For PbO (P4/nmm), the number of layers is sought that yields an electron affinity of 1.7 eV, with a tolerance of 0.1 eV. Answers are obtained from r2SCAN+rVV10 calculations carried out with VASP. All calculations were performed on structures previously relaxed at the rev-vdW-DF2 level. In the present work, only the settings 1, 2, 3 and 5 layers were accessible to calculation.

The first run, at 2 layers, gives 2.2 eV. The value lies above the target. To establish the direction of change, a second run at 3 layers is made, giving 2.4 eV. The result departed further from the target, so 1 layer, on the other side, is tried next. It returns 1.8 eV. This falls within the tolerance, and the search is accordingly concluded.

The following table summarises all runs in the order in which they were performed.

```
layers,electron affinity (eV)
2,2.2
3,2.4
1,1.8
```